Search over 10 crystals of space group R3m for a mean nearest-neighbour distance of 2.4625 Å within 0.0300 Å. Method: rev-vdW-DF2 in VASP, one candidate per run.

Already available for all candidates is the mean atomic mass:

| candidate | mean atomic mass (u) |
|---|---|
| WSeS | 98.29 |
| Si3Ge2PbC2 | 57.59 |
| GaGe2BiTe5 | 118.00 |
| SiPbAsP | 85.30 |
| ScGe2BiSb2Te8 | 118.82 |
| YbGePBr | 89.14 |
| In2GeSnTe5 | 117.66 |
| TiPbSeC | 86.51 |
| ZrBeTeC | 59.96 |
| ZrPbSe3 | 107.07 |

Guide: for crystals of space group R3m, earlier results show a larger mean nearest-neighbour distance mostly where the mean atomic mass is higher.

First: ScGe2BiSb2Te8, giving 2.9517 Å. Too high. Next is TiPbSeC, whose mean atomic mass is lower (86.51 u). Result: 2.1621 Å. A straight line through the last two results puts the target at a mean atomic mass of about 98.80 u. Nearest among those left is WSeS (98.29 u), which gives 2.4603 Å. So this crystal is the one sought.